I looked for a crystal among 9 cobalt-doped crystals whose change in volume per atom is −1.3 % to within 0.1 %, computing one at a time with EAM in LAMMPS. Each candidate's distance to the site's neighbours, from earlier calculations:

| candidate | crystal structure | defect | mean distance to neighbours (Å) |
|---|---|---|---|
| Ni5Pd | C2/m | Co-doped, cell of 36 atoms | 2.56 |
| Ni | fcc | Co-doped, cell of 27 atoms | 2.49 |
| Ag | fcc | Co-doped, cell of 27 atoms | 2.84 |
| TiPt3 | Cu3Au type | Co-doped, cell of 32 atoms | 2.75 |
| NiPd | R-3m | Co-doped, cell of 32 atoms | 2.65 |
| Fe3Ni13 | P-6m2 | Co-doped, cell of 48 atoms | 2.50 |
| Al2Pt | antifluorite | Co-doped, cell of 24 atoms | 2.49 |
| FePd3 | Cu3Au type | Co-doped, cell of 32 atoms | 2.70 |
| FeNi4 | I4/m | Co-doped, cell of 30 atoms | 2.50 |

The choice uses a trend from earlier results for cobalt-doped crystals: where the distance to the site's neighbours is larger, the change in volume per atom is mostly smaller. Starting with Co-doped NiPd: 0.0 %. Above the target. A larger distance to the site's neighbours is tried with Co-doped Ag (2.84 Å), which gives −1.3 %. This crystal fits, so the search stops.